Here the target is a uniaxial stress of -0.385 GPa for Sb2Se3 (Pnma), within 0.070 GPa, and the quantity we vary is the strain along [001] under uniaxial stress. Calculations are done with r2SCAN+D3(BJ) in the unnamed plane-wave code. Keep in mind that calculations are available only at -2, -1, +1 and +2 %, so the answer has to be one of these settings.

The first run, at +2 %, gives 0.578 GPa. So far the result is too high. Recall that more stretching needs more tensile stress. Following that, we try +1 % next and obtain 0.315 GPa. Fitting a straight line to the last two results suggests -1.7 %. Rounding to the nearest available setting, we run -2 % and get -0.746 GPa. Drawing a straight line through the last two results, we expect the target at about -1.0 %. The nearest setting we can use is -1 %, and it gives -0.360 GPa. That is close enough to the target of -0.385 GPa, and the search ends after four runs.